What biaxial strain in the (010) plane gives Al3Ga2InP6 (Pm) the minimum direct gap we are after

You wanted to know what biaxial strain in the (010) plane brings the minimum direct gap of Al3Ga2InP6 (Pm) to 1.312 eV, give or take 0.009 eV. I ran PBEsol calculations in VASP 6.6.1 to find out. We can run at 0, +0.5, +1 and +1.5 %, but not at anything in between or beyond those.

I started at 0 %, which gave 1.401 eV. The first run used a setting at one end of the range, and its result was too high. That leaves only the settings on one side, so I tried +0.5 % next, which gave 1.375 eV. Drawing a straight line through the last two results gives about +1.71 % for the target. The closest setting I could use was +1.5 %, and there the result was 1.293 eV. Since the target falls between what +0.5 % and +1.5 % gave, I did a run at +1 %, which lies between the two, and got 1.337 eV. So the search ends without a match. The target, 1.312 eV, falls between the results for the neighbouring settings +1 % and +1.5 %, and neither is within the tolerance. The closest result is 1.293 eV, for +1.5 %. On a straight line between the two, the target would be met at about +1.28 %.